**Which of the crystals of space group Cm has the wanted maximum zone-centre phonon frequency without LO shift?**

The task is to find which of 13 crystals of space group Cm has a maximum zone-centre phonon frequency without LO shift of 258.92 cm⁻¹, within 3.00 cm⁻¹. For this, the maximum zone-centre phonon frequency without LO shift of one candidate after another is calculated with EAM, using LAMMPS. Before the search is started, the mean atomic mass is known for every candidate, as shown below.

```
candidate,mean atomic mass (u)
Cu3Ag2Pt,100.24
Ta2WMo2,147.53
NiCu2Pt,95.22
Co2CuPt,94.12
Fe3Co3Ni4Pd2,66.00
Fe3CoNiPd,65.26
NiCuAgPd,84.13
Fe3CoPt3,115.96
CoNi3Pt2,104.20
Co3Ni3Pd4,77.86
Ta2W2Mo,165.11
Al5CoPt,55.56
TaAgW3,168.07
```

From earlier results it is known that, for crystals of space group Cm, the maximum zone-centre phonon frequency without LO shift is mostly lower when the mean atomic mass is higher. This rule, which is limited to crystals of space group Cm, is followed here.

The calculation is first made for TaAgW3, giving 206.27 cm⁻¹.

This result is too low, so a crystal with a lower mean atomic mass is chosen next: CoNi3Pt2, whose mean atomic mass is 104.20 u. It gives 280.76 cm⁻¹.

The next candidate is chosen with a straight line through the last two results, which meets the target at a mean atomic mass of about 122.93 u. This is closest to Fe3CoPt3 (115.96 u), which gives 258.20 cm⁻¹.

This result lies within the tolerance, and the search among the crystals is stopped here after three runs.